# Setting the biaxial strain in the (110) plane to reach a wanted in-plane stress for Ca3Pb (Cu3Au type)

Here is a search problem. For Ca3Pb (Cu3Au type), at which biaxial strain in the (110) plane does the in-plane stress come to 0.6 GPa within 0.1 GPa? The runs use PET-OMat-S in UPET 0.3.1. The available settings are limited to -2, -1, +1 and +2 %.

Our first try is at -2 %, and it comes out at -1.2 GPa. The value so far is too low. Since more stretching needs more tensile stress, the next setting should be +1 %. It gives 0.6 GPa. The result falls within the tolerance, so the search is finished after two runs.